## Band gap as a selection criterion for crystals that contain lanthanum

This section describes a search among 10 crystals that contain lanthanum for a band gap of 2.892 eV, with a tolerance of 0.100 eV. Calculations are performed with PBEsol in VASP 6.6.1, one candidate at a time.

Known values of the mean atomic mass for the candidates are collected in the table below.

| candidate | mean atomic mass (u) |
|---|---|
| La2ScInO6 (Fm-3m) | 53.36 |
| LaAuPb (P6_3mc) | 181.03 |
| LaAg (CsCl type) | 123.39 |
| CaLaTiAlO6 (F-43m) | 34.98 |
| LaGaPt (P-62m) | 134.57 |
| La4As3P (Pm-3m) | 101.42 |
| K2Sr3La2O7 (Immm) | 52.20 |
| LaY5Ta2O14 (C2/m) | 53.15 |
| LaGdPd4 (F-43m) | 120.31 |
| KLaTaInO6 (P4mm) | 56.98 |

Candidates are selected using a trend found in earlier results for crystals that contain lanthanum: those with a higher mean atomic mass mostly have a smaller band gap.

1. The calculation of La4As3P is carried out first and gives 0.000 eV.
2. A lower mean atomic mass is sought in the next candidate because the last result lies below the target. This leads to CaLaTiAlO6, with 34.98 u, which gives 2.869 eV.

With this result inside the tolerance, the crystal is identified as the one sought, after two runs.